# Finding the strain along [010] under uniaxial stress that gives Zn5Te2S3 (C2) a chosen minimum direct gap

Here the strain along [010] under uniaxial stress serves as the setting to be tuned. The goal is a minimum direct gap of 1.441 eV for Zn5Te2S3 (C2), within 0.006 eV, as calculated with PBEsol in the unnamed plane-wave code. The calculations are available only at the following settings: 0, +1, +2 and +3 %.

The search begins at +1 %, which gives 1.451 eV.

The value exceeds the target. A second setting, +2 %, is tried to see how the result responds. It gives 1.423 eV.

The search ends without a setting that meets the target. The results for the neighbouring settings +1 % and +2 % enclose the target of 1.441 eV. Both lie outside the tolerance. The better of the two is +1 %, which gives 1.451 eV. Interpolating linearly between them gives about +1.4 % for the target.